Finding the biaxial strain in the (0001) plane that gives Si2Ge2SnC (P3m1) the strain normal to the plane I want

The question is at which biaxial strain in the (0001) plane the strain normal to the plane of Si2Ge2SnC (P3m1) reaches 0.3 %, within 0.1 %, and r2SCAN+SOC calculations in the unnamed code are used to find it. The calculations can only be done at -2, -1, +1 and +2 %, not at values in between.

The first run, at −2 %, gives 0.7 %. Because a crystal that is stretched in a plane usually gets thinner across it, a result that is too high points toward −1 %. Running that setting gives 0.3 %. That is within the tolerance of the target, so the search stops here.